## Search among films with (010) faces for a crystal with a specified electron affinity

We searched 10 films with (010) faces for a crystal whose electron affinity equals 3.835 eV to within 0.080 eV, calculating one candidate at a time with LAK in VASP 6.6.1. All crystal structures had been relaxed with r2SCAN before these calculations. The table below gives the band gap for each candidate, as obtained in previous calculations.

```
candidate	crystal structure	film	band gap (eV)
GaIn2Sb3(010)	Imm2	20.3 Å	0.58
BaCSNCl(010)	P2_1/m	7.0 Å	4.42
PbSO3(010)	P2_1/m	5.4 Å	3.74
BiSI(010)	Pnma	8.4 Å	2.51
MgHf2O5(010)	Cmcm	10.3 Å	3.80
AlGa2Sb2As(010)	Imm2	8.6 Å	1.04
Ta2O5(010)	Cmmm	6.6 Å	2.62
B4PN3(010)	Cm	6.8 Å	1.84
Al4GaSb5(010)	Imm2	10.9 Å	0.97
LiBO2(010)	P2_1/c	4.4 Å	5.95
```

Earlier results for films with (010) faces showed that those with a larger band gap mostly had a smaller electron affinity. This guided the choice of candidates. The initial candidate, BaCSNCl(010), gave an electron affinity of 1.289 eV. Since the value fell short of the target, the next candidate had a smaller band gap. This was GaIn2Sb3(010) (0.58 eV), which gave 4.002 eV. Fitting a straight line to the last two points gave a band gap of roughly 0.82 eV for the target. The candidate nearest to this, Al4GaSb5(010) (0.97 eV), gave 3.968 eV. A linear estimate from the two most recent results put the target near a band gap of 2.50 eV. The closest remaining candidate was BiSI(010), with 2.51 eV, which yielded 3.807 eV. This matched the target of 3.835 eV within the tolerance, so this crystal was the one being looked for.